The aim here is to find the strain along [1-100] under uniaxial stress at which MgCdSn2O6 (R3) has a band gap of 1.693 eV to within 0.007 eV. We address this with PBEsol in GPAW. Runs are available at -1, 0, +1 and +2 % and at no other settings.

The first run, at 0 %, gives 1.714 eV. This is too high. We needed a second point to see which direction helps and chose +1 %, which gives 1.681 eV. The search ends without a match. Settings 0 % and +1 % are neighbours, and their results bracket the target of 1.693 eV without either falling within the tolerance. The closest is +1 %, with 1.681 eV. Interpolating linearly between them puts the target at roughly +0.6 %.